This search targets a volume per atom of 15.235 Å³, within 0.080 Å³, for Ni3AgSn2Sb (Cm), varying the pressure. All runs use PBEsol in VASP 6.6.1. Runs can be performed at 0, 4, 8, 12 and 16 GPa, and at no other setting.

Run 1 is made at 0 GPa and gives 16.887 Å³.

It is known that pressure lowers the volume per atom. As the value was too high, the search moved to 4 GPa, and the result was 16.352 Å³.

Linear estimation from the last two runs places the target near 12.4 GPa. The closest available setting, 12 GPa, gives 15.527 Å³.

The linear estimate from the last two runs is about 14.8 GPa. The run is made at 16 GPa, the nearest available setting, and gives 15.191 Å³.

This meets the target within the tolerance. In total, four runs were needed.

The runs described above are given in the table below in chronological order.

| pressure (GPa) | volume per atom (Å³) |
|---|---|
| 0 | 16.887 |
| 4 | 16.352 |
| 12 | 15.527 |
| 16 | 15.191 |